The aim is to find, among 11 crystals of two elements, a crystal whose density is 8.72 g/cm³ to within 0.20 g/cm³. Each candidate is calculated in turn with PBEsol using VASP.

The mean atomic mass is already known for every candidate and is listed below.

<table>
<tr><th>candidate</th><th>mean atomic mass (u)</th></tr>
<tr><td>PtSe2 (I4_1/amd)</td><td>118</td></tr>
<tr><td>Sc2Al (P6_3/mmc)</td><td>39</td></tr>
<tr><td>CuAu3 (Cu3Au type)</td><td>164</td></tr>
<tr><td>HfSi (NiAs type)</td><td>103</td></tr>
<tr><td>NbTe4 (P4/mcc)</td><td>121</td></tr>
<tr><td>Sn2O (Pn-3m)</td><td>84</td></tr>
<tr><td>Ga8N7 (P1)</td><td>44</td></tr>
<tr><td>ZrH (P4_2/mmc)</td><td>46</td></tr>
<tr><td>YPd3 (Cu3Au type)</td><td>102</td></tr>
<tr><td>La3Mg (Cu3Au type)</td><td>110</td></tr>
<tr><td>PdSn (Pnma)</td><td>113</td></tr>
</table>

Earlier results for crystals of two elements show that those with a higher mean atomic mass mostly have a higher density, which helps guide the choice of the next candidate. The first candidate is ZrH, and its density comes out at 6.03 g/cm³. The value falls short, so the next choice is Sn2O, whose mean atomic mass of 84 u is higher. Its result is 6.29 g/cm³. As the result lies below the target, the search continues with PdSn, where the mean atomic mass is higher at 113 u, and obtains 9.85 g/cm³. The last two results, joined by a straight line, suggest a mean atomic mass of about 104 u. That makes HfSi the next choice, with 103 u, and it returns 8.80 g/cm³. This crystal fits the requirement, so no further candidates need to be checked.